sX-LDA calculations in VASP 6.6.1 are used to find at which biaxial strain in its plane the ionisation energy of Ge2Bi2Se5 (single layer) equals 6.04 eV, within 0.01 eV. HSE06 was used beforehand to relax the crystal structures. Calculations can be carried out only at the following settings: -0.5, 0, +0.5 and +1 %.

At 0 %, the first run gives 6.07 eV. Since the value is too high and a single run gives no direction, a second run follows at +0.5 %, giving 6.10 eV. Using a straight line through the last two runs, the estimate is about -0.50 %. The nearest setting, -0.5 %, yields 6.04 eV. Here the result falls within the tolerance, which concludes the search.